# Selecting among films with (10-10) faces by ionisation energy

Among 12 films with (10-10) faces, we searched for one with an ionisation energy of 6.050 eV, within 0.060 eV, calculating the ionisation energy with PBE in Quantum ESPRESSO for one candidate at a time. The band gap of each candidate, known from earlier calculations, is listed below.

```
candidate             crystal structure              film  band gap (eV)
InSb(10-10)                    wurtzite             4.0 Å            1.1
LaI3(10-10)                      P6_3/m             7.9 Å            2.4
Al2GaB3P3N3(10-10)                 P31m            14.3 Å            1.3
SiGe3(10-10)                     P6_3mc  13.9 Å, H-capped            0.6
HgS(10-10)                     wurtzite             7.4 Å            0.7
CdS(10-10)                     wurtzite            14.6 Å            1.3
BN(10-10)                      wurtzite            11.1 Å            3.8
MgTe(10-10)                    wurtzite            16.0 Å            2.4
Al3Ga3Sb3As2P(10-10)               P31m            12.5 Å            0.6
SiC(10-10)                     wurtzite   5.4 Å, H-capped            3.4
V2Tl4O7(10-10)                    P-3m1             5.3 Å            2.6
SiSnC2(10-10)                    P6_3mc             5.8 Å            0.5
```

Candidates were chosen according to earlier findings for films with (10-10) faces, in which a larger band gap mostly accompanied a higher ionisation energy. We began with SiGe3(10-10), which gave 4.380 eV. This result was too low, so a crystal with a larger band gap was taken next: SiC(10-10), with 3.4 eV, gave 5.061 eV. To raise the result, we selected BN(10-10), whose band gap of 3.8 eV was larger, and obtained 6.419 eV. The search terminated after three runs without identifying the wanted crystal. Its band gap was constrained by the results and the guiding rule to lie between 3.4 eV and 3.8 eV, yet the untried candidates all lay outside this range. The result closest to it was 6.419 eV, obtained for BN(10-10).